Task: among 12 films that contain magnesium, locate one whose ionisation energy lies within 0.1 eV of 8.0 eV. Each candidate gets its own PBE calculation in CP2K.

Below, the table gives each candidate with its band gap from earlier calculations.

| candidate | crystal structure | film | band gap (eV) |
|---|---|---|---|
| Mg3SeO2(11-20) | P-3m1 | 6.6 Å | 0.6 |
| MgScGaO4(11-20) | R3m | 6.7 Å | 3.1 |
| Mg2PCl(11-20) | P3m1 | 9.9 Å | 1.5 |
| MgGeO3(001) | C2/m | 11.5 Å | 1.2 |
| MgHfN2(110) | I-42d | 3.4 Å | 1.3 |
| Mg2ZnCdO4(110) | P4mm | 8.9 Å | 1.1 |
| Mg5ZnO6(10-10) | P31m | 9.9 Å | 2.8 |
| Mg2ZnSi3N6(010) | Cm | 9.2 Å | 1.4 |
| MgCdSeS(11-20) | R3m | 8.4 Å | 2.2 |
| MgSnAs2(11-20) | R3m | 4.3 Å | 1.3 |
| MgF2(001) | rutile | 9.3 Å | 6.1 |
| Mg5Zn2O7(110) | – | 10 Å, Zn at the surface | 1.2 |

For films that contain magnesium, earlier results link a larger band gap to a higher ionisation energy in most cases. That guides which candidate comes next. First candidate: Mg5ZnO6(10-10). Its ionisation energy comes out at 5.5 eV. Below target, so a larger band gap is next: MgF2(001) (6.1 eV) gives 8.0 eV. This crystal fits 8.0 eV, so the search closes after two runs.